The question addressed was which of 9 crystals of space group P-4m2 would have a refractive index of 2.442 with a tolerance of 0.010. Calculations with LDA in VASP were performed on one candidate at a time. The table below gives the band gap of every candidate, as known from previous calculations.

| candidate | band gap (eV) |
|---|---|
| LuTaO4 | 2.3 |
| CdZnS2 | 1.4 |
| YTaO4 | 2.2 |
| ScTaO4 | 2.4 |
| Hf4TiSi2SnO16 | 3.8 |
| ZrHfO4 | 4.2 |
| SiC3 | 1.2 |
| ZnBeSe2 | 2.4 |
| TaAlO4 | 3.0 |

Earlier results for crystals of space group P-4m2 showed that those with a larger band gap mostly had a lower refractive index, and this guided the choice of candidates.

The search began with CdZnS2, which gave a refractive index of 2.523. Being too high, the result led to the choice of YTaO4, a crystal with a larger band gap of 2.2 eV, which yielded 2.441. This crystal satisfied the requirement of 2.442, and the search closed after two runs.